This section finds the share of S replaced by Se that gives PbSnS2 (Pmm2) a density of 7.155 g/cm³. The tolerance is 0.040 g/cm³. LDA calculations in GPAW are used. The choice of setting is limited to 0, 25, 50, 75 and 100 %.

At 75 %, the first run gives 7.376 g/cm³. The value is too high, and the direction is not yet known. A run at 100 % gives 7.562 g/cm³. Drawing a straight line through the last two results gives about 45 %. At 50 %, the nearest setting, the result is 7.130 g/cm³. That is close enough to 7.155 g/cm³. No further runs are needed.